Finding the strain along [010] under uniaxial stress that gives WMoSe4 (Pmmn) a chosen transverse strain

I want to find the strain along [010] under uniaxial stress at which WMoSe4 (Pmmn) has a transverse strain of 0.04 %, within 0.01 %. For this I use MACE-MPA-0+D3(BJ) in MACE 0.3.16. For this question I work with the settings -1, -0.5, +0.5 and +1 % only, because those are the ones at which a run can be done.

I begin at -1 %, which gives 0.09 %. So far the result is too high, and I know that a crystal that is stretched in one direction usually shrinks across it. That points me to -0.5 %. It gives 0.04 %. This is near enough to 0.04 %, and the search is finished.